**Crystals of space group R3: a search by minimum direct gap**

Here we have 9 crystals of space group R3, and we look for one with a minimum direct gap of 2.997 eV, within 0.100 eV. The minimum direct gap is calculated for one candidate at a time with revPBE in SIESTA. Before these calculations, the crystal structures had been relaxed with a different method, PBE. The mean atomic mass is already known for every candidate. Here it is:

| candidate | mean atomic mass (u) |
|---|---|
| Al3BiO6 | 38.59 |
| MgZnSi2O6 | 24.18 |
| Al3GaO6 | 24.67 |
| ScAl3O6 | 22.19 |
| ScAlGa2O6 | 30.74 |
| Al3InO6 | 29.18 |
| AlFe2BiO6 | 44.36 |
| NaLiNb2O6 | 31.17 |
| MgZnSn2O6 | 42.31 |

For crystals of space group R3, a higher mean atomic mass mostly goes with a smaller minimum direct gap, as earlier results show. That helps us decide which candidate to try. We begin with MgZnSn2O6, and the result is 2.039 eV. To bring the value up, we go to a crystal with a lower mean atomic mass: Al3BiO6, at 38.59 u. This gives 2.792 eV. The value is below the target. We move to a lower mean atomic mass and pick NaLiNb2O6, with 31.17 u, which gives 3.183 eV. Here the search comes to an end without a hit. To see why, look at the range: based on what we have computed and the rule behind the search, the mean atomic mass should sit between 31.17 u and 38.59 u. Every candidate still left lies outside it. Of the crystals we did compute, NaLiNb2O6 came closest, with 3.183 eV.